## Among crystals of space group Fm-3m, a crystal with a given volume per atom

One at a time, 12 crystals of space group Fm-3m are calculated with SevenNet-l3i5 in SevenNet 0.13.0 until one shows a volume per atom of 13.0 Å³, within 1.0 Å³. The table below lists the mean atomic mass, already known, for each candidate.

```
candidate   mean atomic mass (u)
KLaTi2O6                      37
SrIrPb2O6                     79
Mn6NiIrN2                     61
Ca2ZrHfO6                     45
TaAlGe2O6                     45
Y6Al2N                        67
Rb2AgSbBr6                    88
Na2AgSbBr6                    76
K2AgSbBr6                     79
Nb3Mo                         94
V3Si                          45
Ba2FeTeO6                     55
```

Earlier results for crystals of space group Fm-3m show that those with a higher mean atomic mass mostly have a larger volume per atom, which guides the choice among these candidates.

First comes Ca2ZrHfO6, with a volume per atom of 14.1 Å³. Since the result is too high, the next candidate has a lower mean atomic mass. This is KLaTi2O6, at 37 u, and it gives 12.2 Å³. Since this is within the tolerance of the target value, this crystal is the one that was looked for, found after two runs.